The share of I replaced by Br needed for a chosen transverse speed of sound in RbI (rock salt)

The question is at which share of I replaced by Br the transverse speed of sound of RbI (rock salt) reaches 1.36 km/s, within 0.01 km/s. We answer it with PET-OMAD-S calculations in UPET. Only 0, 25, 50, 75 and 100 % are possible settings for a run here.

Starting from 100 %, we obtain 1.41 km/s.

The first run used an end of the available range and gave a value above the target. Only settings on one side remain, so 75 % is run next. It gives 1.36 km/s. The result matches 1.36 km/s within the tolerance, which ends the search after two runs.